The target is a volume per atom of 12.28 Å³ for HfSnO4 (Pmn2_1), within 0.01 Å³, and the setting to be found is the strain along [001] under uniaxial stress. All runs use PET-OMAD-S in UPET. Runs are possible at 0, +1, +2 and +3 % and at no other setting.

Starting at +3 %, the calculation gives 12.37 Å³. The value so far is too high. Since stretching a crystal usually gives it more volume, the next run moves to +1 %, which gives 12.30 Å³.

A straight line through the last two runs reaches the target at about +0.4 %. The nearest available setting is 0 %, which gives 12.28 Å³. That result is close enough to 12.28 Å³, and the search stops.